For AlMo3 (Pm-3n), the mean nearest-neighbour distance depends on the biaxial strain in the (001) plane. Using PET-OMAD-S in UPET 0.3.1, we search for the biaxial strain in the (001) plane that gives 2.544 Å, within 0.003 Å. Consider only -2.4, -1.2, 0, +1.2 and +2.4 %, since runs at any other setting are not possible here.

Start with 0 %. The result is 2.532 Å. The value so far is too low. Since stretching a crystal usually moves its atoms apart, the next setting is +2.4 %. It gives 2.545 Å. The target is met at +2.4 %, where the calculation gives 2.545 Å. This required two runs. The exact value 2.544 Å corresponds, by interpolation between runs, to about +2.22 %.